Here the question is at which pressure the density of Zr4HfO10 (R-3m) comes to 7.015 g/cm³ (within 0.030 g/cm³). Calculations with MACE-MPA-0 in MACE 0.3.16 provide the answer. Runs are available at 0, 5, 10, 15 and 20 GPa and at no other settings.

A first run at 15 GPa returns 7.269 g/cm³. The value so far is too high. Since pressure raises the density, the next run moved to 10 GPa, which gave 7.147 g/cm³. Following a straight line through the two most recent runs, we expect the target around 4.6 GPa. At 5 GPa, the nearest available setting, we obtain 7.016 g/cm³. The result falls within the tolerance, so this setting is the one we keep.